Using PBEsol in GPAW 26.7.0, we look for the biaxial strain in the (001) plane that brings the minimum direct gap of Sn2PClO4 (Ama2) to 2.54 eV, with a tolerance of 0.01 eV. The available settings are limited to -1.6, -0.8, 0, +0.8 and +1.6 %.

We start at +1.6 % and get 2.58 eV.

The value from the first run, made at one end of the range of settings, is too high. The remaining candidates all lie on one side of it. Taking 0 % next, we get 2.48 eV.

The last two runs, joined by a straight line, put the target at roughly +0.96 %. At +0.8 %, the closest setting to that, the result is 2.53 eV.

The result falls within the tolerance, so the search is finished after three runs.

Here is a summary of all the runs above, kept in the order in which they were carried out.

```
strain (%)  minimum direct gap (eV)
1.6                            2.58
0                              2.48
0.8                            2.53
```